The runs below search for the biaxial strain in its plane that gives HgGeTe2 (single layer) a film height of 4.919 Å, allowing 0.020 Å either way. They were done with PBEsol in VASP. Calculations exist at -1.2, 0, +1.2 and +2.4 %. Settings in between were not run.

Starting at 0 %, the calculation gives 4.976 Å. That is too high, but one result alone does not tell which way to move. So the next run is at -1.2 %, which gives 5.061 Å. The last two runs define a straight line that meets the target at about +0.8 %. The nearest setting available is +1.2 %, where the calculation gives 4.888 Å. No available setting gives a result close enough to 4.919 Å. The target lies between the results of two neighbouring settings, 0 % and +1.2 %, and neither is within the tolerance. +1.2 % comes closest, with 4.888 Å. On a straight line between the two results, the target falls at about +0.8 %.